The aim is the strain along [010] under uniaxial stress at which FeCoNiPt (Pmmm) has a mean nearest-neighbour distance of 2.559 Å, within 0.001 Å. Runs with PBEsol in GPAW are used to find it. Runs are available only at -1.5, -0.75, 0, +0.75 and +1.5 %.

Starting at 0 % gives a value of 2.548 Å. So far the value was too low. The next setting, +1.5 %, lies on the side indicated by the fact that stretching a crystal usually moves its atoms apart. Its result was 2.559 Å. The value is close enough to the target, so no further run is needed. The search took two runs.